### Finding the pressure at which Ba2SrTi3O9 (Cmmm) reaches the wanted change in volume per atom

The question here is at which pressure the change in volume per atom of Ba2SrTi3O9 (Cmmm) reaches −7.359 %, within 0.300 %. I answered it with r2SCAN calculations in VASP. Keep in mind that we can run it at 4, 8, 12 and 16 GPa, and at no other setting.

Starting at 12 GPa, the result was −5.621 %. This is above the target, but a single run doesn't show which way to move. A second run at 8 GPa gave −3.930 %. A straight line through the last two runs reaches the target at about 16.1 GPa. The nearest setting available is 16 GPa, which gave −7.164 %. This result is close enough to −7.359 %, so no further runs are needed. The search took three runs in total.